Adjusting strain along [100] under uniaxial stress to set the volume per atom of PdPtSi2 (Pmn2_1)

The question was at which strain along [100] under uniaxial stress the volume per atom of PdPtSi2 (Pmn2_1) reached 14.82 Å³, within 0.01 Å³. It was answered with PET-MAD-S 1.6 calculations in UPET. Runs were available for -3, -2, -1 and 0 %, and only for these.

A first run was made at -3 %. It gave 14.78 Å³. It is known that stretching a crystal usually gives it more volume. With the value too low, -2 % was chosen next and gave 14.82 Å³. With this the target of 14.82 Å³ was met within the tolerance, and the search stopped.